The aim here is to find the strain along [001] under uniaxial stress at which ZrNbCN (P4/mmm) has a mean nearest-neighbour distance of 2.20 Å, within 0.01 Å. The calculations use PBEsol in VASP. Runs exist for -1.5, -1, -0.5 and 0 % and for no other settings.

A first calculation at 0 % comes out at 2.24 Å. So far the result is too high. We know that stretching a crystal usually moves its atoms apart, so the search moves to −1 %. That run gives 2.22 Å. That moved toward the target but fell short, so we continue to −1.5 % and get 2.20 Å. This is close enough to the target of 2.20 Å, and the search ends after three runs.